## Finding the pressure at which BAs (zinc blende) reaches a target lattice parameter a

To find the pressure that gives BAs (zinc blende) a lattice parameter a of 4.730 Å (within 0.005 Å), I ran a series of r2SCAN calculations in GPAW. Of all the settings one might want, only 0, 2.5, 5 and 10 GPa can actually be computed.

At 0 GPa the result is 4.785 Å.
Here it helps to recall that pressure usually shortens the lattice parameters. The value is currently too high, so the next run uses 5 GPa and gives 4.733 Å.
This result is close enough to 4.730 Å, and the search ends after two runs.